### Search over strain along [100] under uniaxial stress for a prescribed uniaxial stress of Cu3AuGe4 (P2/m)

The question is at which strain along [100] under uniaxial stress the uniaxial stress of Cu3AuGe4 (P2/m) equals 2.0 GPa, to within 0.5 GPa. It is answered by PBEsol calculations carried out in VASP 6.6.1. Runs are available only at the following settings: -3, -1.5, +1.5 and +3 %.

The initial calculation at +3 % yields 4.1 GPa.

The current result is too high. It is known that more stretching needs more tensile stress. Accordingly, -1.5 % is chosen next. Result: -2.5 GPa.

The last two results, joined by a straight line, put the target near +1.6 %. The run is made at +1.5 %, the closest available setting, and gives 2.2 GPa.

The search is terminated: the tolerance is satisfied after three runs.